Task: find which of 10 crystals that contain thulium has a volume per atom of 9.9 Å³, within 0.6 Å³. The volume per atom is calculated for one candidate at a time with PBE in VASP 6.6.1.

Each candidate is listed with its known mean atomic mass:

| candidate | mean atomic mass (u) |
|---|---|
| Tm5Mn2In4 (Pbam) | 128.53 |
| Tm2Ni3B2C4 (Cmmm) | 53.05 |
| TmV4SiGe (Pnnm) | 67.63 |
| TmAlIn3Ni (I4mm) | 99.84 |
| Tm2Co3B6 (Cmmm) | 52.68 |
| TmLuIn2 (Heusler) | 143.38 |
| Tm5Cr2Si2 (Cmce) | 111.65 |
| TmV4Co4Ni4 (I4/mmm) | 64.86 |
| Tm6Ni2Sn (Immm) | 138.85 |
| Tm3MnRu (P6_3/m) | 132.56 |

In earlier results on crystals that contain thulium, mean atomic masses and volumes per atom mostly rise together, a higher mean atomic mass going with a larger volume per atom. The search relies on this.

The search starts with Tm6Ni2Sn, whose volume per atom comes out as 24.3 Å³.

Next, with a lower mean atomic mass: Tm2Ni3B2C4 (53.05 u), giving 9.6 Å³.

The target is met by Tm2Ni3B2C4 with 9.6 Å³, after two runs.